Which of the gallium-doped crystals has the wanted maximum gap near the Fermi level

Which of 14 gallium-doped crystals has a maximum gap near the Fermi level of 6.086 eV, within 0.200 eV? We calculate the maximum gap near the Fermi level one candidate at a time with r2SCAN in the unnamed code. The table lists the distance to the site's neighbours of each candidate from earlier calculations.

\begin{tabular}{lrrr}
\hline
candidate & crystal structure & defect & mean distance to neighbours (Å) \\
\hline
ZnGeP2 & I-42d & Ga-doped, cell of 40 atoms & 2.370 \\
Pb3Se2S & Immm & Ga-doped, cell of 30 atoms & 3.005 \\
SiO2 & I-42d & Ga-doped, cell of 48 atoms & 1.813 \\
Si & C2/m & Ga-doped, cell of 32 atoms & 2.400 \\
ZnSnF6 & R-3 & Ga-doped, cell of 32 atoms & 1.905 \\
SnPb2TeSe2 & Immm & Ga-doped, cell of 30 atoms & 3.084 \\
YScIn2N4 & R-3m & Ga-doped, cell of 32 atoms & 2.245 \\
Bi2SeO2 & I4/mmm & Ga-doped, cell of 25 atoms & 1.895 \\
Zn2Si2As3P & C2 & Ga-doped, cell of 48 atoms & 2.407 \\
In6AsP5 & C222 & Ga-doped, cell of 24 atoms & 2.426 \\
CdSiSnO5 & C2/c & Ga-doped, cell of 32 atoms & 1.833 \\
MgZnO2 & C2/m & Ga-doped, cell of 24 atoms & 2.086 \\
Mg2Zn4Te3S3 & Cm & Ga-doped, cell of 36 atoms & 2.534 \\
MgZn5O6 & P3m1 & Ga-doped, cell of 36 atoms & 1.880 \\
\hline
\end{tabular}

Earlier results show a trend for gallium-doped crystals. A larger distance to the site's neighbours usually comes with a smaller maximum gap near the Fermi level. We choose candidates with this in mind.

1. We start with Ga-doped Si, which gives 0.361 eV.
2. That falls short. A smaller distance to the site's neighbours should help, so we take Ga-doped SiO2 with 1.813 Å. It yields 6.160 eV.

This is the crystal we wanted. We stop here.